Finding a crystal with a given band gap among crystals of three elements

Our task is to find a crystal. It should have a band gap of 0.87 eV, within 0.10 eV. The candidates are 15 crystals of three elements, and we calculate them one by one with LDA in VASP 6.6.1. Keep in mind how the structures were prepared. They were relaxed earlier with r2SCAN. The table below lists the mean atomic mass of every candidate. These values are already known.

| candidate | mean atomic mass (u) |
|---|---|
| Zr3TiZn8 (R3m) | 70.4 |
| Mg2PtSn (P6_3/mmc) | 90.6 |
| Na2PdC2 (P-3m1) | 35.3 |
| MnCr2O4 (spinel) | 31.8 |
| Hg5Te4Se (I-4m2) | 159.2 |
| AlIn4P5 (R3m) | 64.1 |
| MoAsP (Cmc2_1) | 67.3 |
| Al4GaN5 (R-3m) | 24.8 |
| YSc4N5 (Immm) | 33.9 |
| Mo2AsN (Pmm2) | 70.2 |
| NaScF4 (P-6) | 24.0 |
| Ca3Mg3N4 (C2) | 24.9 |
| Zn8Te7Se (Pmm2) | 93.5 |
| Fe2NiPt5 (I4/mmm) | 143.2 |
| YNbO4 (C2/m) | 41.0 |

For crystals of three elements, a higher mean atomic mass mostly goes with a smaller band gap. Earlier results show this. It helps us pick the next candidate.

The first candidate is NaScF4. Its band gap comes out as 5.91 eV. The result is above what we want. We turn to Hg5Te4Se, which has a higher mean atomic mass of 159.2 u. Its calculation gives 0.00 eV. By a straight line through the last two points, the target lies near 139.3 u in mean atomic mass. Fe2NiPt5 (143.2 u) is nearest and gives 0.00 eV. This result is too low. So we pick a crystal with a lower mean atomic mass. We choose Zn8Te7Se, whose mean atomic mass is 93.5 u. It gives 0.84 eV. That is a match. The crystal meets the target of 0.87 eV, and the search ends after four runs.